We look for the share of Ga replaced by In that brings the lattice parameter a of AlGa3P4 (Amm2) to 4.00 Å, within 0.01 Å, calculating each setting with PET-OMAD-S in UPET. The settings available for the runs are 0, 33.3, 66.7 and 100 %, and no others.

Run one is at 33.3 %. It gives 3.92 Å.

This falls short of the target. A second run at 66.7 % shows how the value responds, giving 4.00 Å.

That is within the tolerance, and the search ends after two runs.